**Finding the biaxial strain in the (111) plane that gives CaTe (rock salt) a wanted mean nearest-neighbour distance**

At which biaxial strain in the (111) plane does the mean nearest-neighbour distance of CaTe (rock salt) reach 3.1097 Å, within 0.0020 Å? This is answered with PBEsol calculations in Quantum ESPRESSO. The calculations are limited to -3, -2, -1 and 0 %, and no other settings are possible.

Starting at 0 %, the value comes out as 3.1459 Å.
The value so far is too high. Since stretching a crystal usually moves its atoms apart, the next setting should lie on the side that corrects this, so the next run uses −1 %. It gives 3.1340 Å.
Drawing a straight line through the last two points puts the target near −3.0 %. We run at −3 %, the closest setting, and get 3.1110 Å.
With this, the target 3.1097 Å is met within the tolerance. The search is complete.

All runs from this search are collected below in the order they were carried out.

```
strain (%)  mean nearest-neighbour distance (Å)
0                                        3.1459
−1                                       3.1340
−3                                       3.1110
```